The band gap we want: a search through crystals that contain silicon

Among 9 crystals that contain silicon, I look for one with a band gap of 3.523 eV, within 0.100 eV, calculating one candidate at a time with PBE in VASP.

From earlier calculations, the candidates have the following values of mean nearest-neighbour distance.

```
candidate,mean nearest-neighbour distance (Å)
Si5GePb2 (Cmm2),2.4877
ZrSiO4 (P6_3mc),1.6886
TaSi4C5 (Imm2),1.9117
ScTaSi2O8 (I-4m2),1.7138
TiSi2C3 (P3m1),1.9254
HfSi2GeO8 (I-4m2),1.7097
ZrPtSi2 (Pmn2_1),2.5943
SiGeSn2O8 (P1),1.7762
SiGe8Sn (Cm),2.4934
```

I let earlier results for crystals that contain silicon guide the choice. In those, the band gap is mostly smaller where the mean nearest-neighbour distance is larger.

My first calculation is for SiGeSn2O8 and gives 2.590 eV.

The result falls short, so a crystal with a smaller mean nearest-neighbour distance comes next. For ZrSiO4 (1.6886 Å) I get 4.894 eV.

A straight line through the last two results puts the target at a mean nearest-neighbour distance of about 1.7407 Å. Of the crystals left, ScTaSi2O8 comes nearest (1.7138 Å), and it gives 3.573 eV.

That is within the tolerance, so this is the crystal the search was for.